In this search, the setting that changes is the pressure, and the goal is a density of 4.68 g/cm³ for HfMoO5 (I4mm), within 0.01 g/cm³. All runs use PBEsol in the unnamed plane-wave code. It helps to keep in mind that the calculations cover just 0, 2.5, 5 and 7.5 GPa, and nothing beyond these settings.

Starting at 0 GPa, the calculation returns 4.41 g/cm³. The value so far is too low. Since pressure raises the density, the next setting to try is 5 GPa, on the side this points to. It gives 4.58 g/cm³. Following a straight line through the latest two runs leads to roughly 7.9 GPa. At 7.5 GPa, the closest setting, the value is 4.67 g/cm³. This is close enough to the target of 4.68 g/cm³, so the search stops after three runs.

For reference, all the runs mentioned so far are collected here in the order they were made.

<table>
<tr><th>pressure (GPa)</th><th>density (g/cm³)</th></tr>
<tr><td>0</td><td>4.41</td></tr>
<tr><td>5</td><td>4.58</td></tr>
<tr><td>7.5</td><td>4.67</td></tr>
</table>